**Search among crystals of space group R-3m for a target mean nearest-neighbour distance**

This page records a search among 13 crystals of space group R-3m for a mean nearest-neighbour distance of 1.894 Å, within 0.040 Å. Each candidate is calculated in turn with revTPSS in VASP 6.6.1.

Already available for all candidates is the mean atomic mass, as listed below.

```
candidate  mean atomic mass (u)
CdSiN2                     42.1
CaGe2                      61.8
Si5SnN8                    26.5
LiCoO2                     24.5
Si3Ge                      39.2
AlP                        29.0
K4CdP2                     47.2
Sb                        121.8
CdGeN2                     53.3
Mg2SeS                     39.9
CoPd                       82.7
SrZrN2                     51.7
NiCu                       61.1
```

Among crystals of space group R-3m, a higher mean atomic mass has mostly been found together with a larger mean nearest-neighbour distance in earlier results. The choice of the next candidate was guided by this.

Sb is calculated first, and its mean nearest-neighbour distance comes out as 2.927 Å. With the result above the target, CdGeN2 is calculated next, as its mean atomic mass of 53.3 u is lower. This yields 1.879 Å. The search is complete at this point. The crystal sought is this one, found after two runs.